What strain along [1-100] under uniaxial stress brings the band gap of LuAl3O6 (R3) to 6.63 eV, within 0.01 eV? This was settled by calculations with HSEsol, using the unnamed plane-wave code. Structural relaxation had been carried out beforehand with PBE. The answer has to be looked for among -1.6, -0.8, 0, +0.8 and +1.6 %, since runs are possible at these settings only.

The search was started at −1.6 %, where 6.66 eV was obtained. Since the first run already used an extreme setting and its value came out too high, the search could only continue in one direction. The next run was made at 0 %, which gave 6.61 eV. The last two runs, joined by a straight line, reach the target at about −0.64 %. The run at −0.8 %, the nearest available setting, gave 6.64 eV. The target of 6.63 eV is met within the tolerance, so no further runs were needed.

For reference, the runs are collected in the table below, in order of execution.

```
strain (%),band gap (eV)
-1.6,6.66
0,6.61
-0.8,6.64
```